We want the biaxial strain in the (0001) plane at which Ge3N4 (P31c) has a band gap of 2.360 eV, to within 0.030 eV. The runs use PBE in VASP. The available settings are -2.4, -1.6, -0.8 and 0 %. There are no runs at any other setting.

The first calculation, at 0 %, yields 1.981 eV. Too low at an extreme setting means the search can only move one way. The next run uses -1.6 % and returns 2.308 eV. That moved toward the target without reaching it. The next run, further on at -2.4 %, gives 2.443 eV. -2.4 % and -1.6 % are neighbouring settings, and the target of 2.360 eV lies between their results. Neither result is within the tolerance, so no setting qualifies. The closest is -1.6 %, at 2.308 eV. A straight line between the two results reaches 2.360 eV at about -1.91 %.

The table below repeats each run from the text above, in chronological order.

```
strain (%),band gap (eV)
0,1.981
-1.6,2.308
-2.4,2.443
```